## Searching films that contain aluminium for a target electron affinity

The target is an electron affinity of 3.91 eV, within 0.06 eV. There are 13 films that contain aluminium to choose from. Candidates are calculated one by one, using PBE in CP2K. The geometries were not relaxed in this step. They had been relaxed with r2SCAN before.

The table below shows the band gap for each candidate. These values come from earlier calculations.

```
candidate          crystal structure                     film  band gap (eV)
AlGaIn3Sb5(11-20)                R3m                    6.8 Å          0.222
LuScAlN3(010)                   Imm2                    6.8 Å          0.686
Al3AsPN(11-20)                  P3m1                    5.5 Å          0.665
AlIn2SbAs2(11-20)               P3m1                    8.6 Å          0.989
Al7Sb2As5(110)                     –  14 Å, Sb at the surface          0.390
Y2ScAlO6(11-20)                P-6m2                    7.1 Å          3.221
Al3SbAs2(11-20)                 P3m1                    4.1 Å          1.857
Al2BAsP2(100)                   Imm2                    7.3 Å          1.017
Al2O3(11-20)                     R3m                    9.1 Å          3.420
NbAlO4(010)                     Pbcn                   16.9 Å          2.642
GaAlAs2(010)                      Cm                   10.0 Å          1.434
AlGa2InSb4(11-20)                R3m                    8.8 Å          0.760
AlP(10-10)                  wurtzite                   10.0 Å          1.952
```

For films that contain aluminium, earlier results link two properties. When the band gap is larger, the electron affinity is mostly smaller. The search follows this trend.

1. The first calculation is for Al3AsPN(11-20). It gives an electron affinity of 4.64 eV.
2. The result is above the target. A crystal with a larger band gap is needed. Al3SbAs2(11-20) has a band gap of 1.857 eV, and it gives 3.57 eV.
3. Draw a straight line through the last two results. It reaches the target near a band gap of 1.478 eV. The closest remaining candidate is GaAlAs2(010), with 1.434 eV. Its result is 3.88 eV.

This crystal meets the target of 3.91 eV. The search is complete.